At which share of Si replaced by As does the lattice parameter c of Ta3WSi2 (C2) reach 7.960 Å, within 0.003 Å? Calculations with PBE in VASP should answer this. Only a fixed set of settings can be run here: 0, 8.33, 12.5 and 25 %.

At 25 %, the result is 7.998 Å. Too high on the first run, at the edge of the range. Only one direction is left to search. With 8.33 %, the result is 7.959 Å.

That matches 7.960 Å within the tolerance, so no more runs are needed. By interpolation between the runs, the exact target of 7.960 Å would lie at about 8.76 %.